Pressure needed for a chosen mean nearest-neighbour distance in Al2Ga5SbAs6 (R3m)

This search uses GFN1-xTB in tblite to find out at which pressure the mean nearest-neighbour distance of Al2Ga5SbAs6 (R3m) comes to 2.447 Å, within 0.004 Å. For this, the options are 0, 2, 4, 6 and 8 GPa, with nothing outside that list.

The search opens with a run at 0 GPa. The result is 2.471 Å.

4 GPa comes next, because the value is too high and pressure usually brings the atoms closer together. This run gives 2.423 Å.

A linear estimate from the last two runs points to about 2.0 GPa. The closest setting we can use is 2 GPa, and it gives 2.445 Å.

That falls within tolerance, which finishes the search in three runs.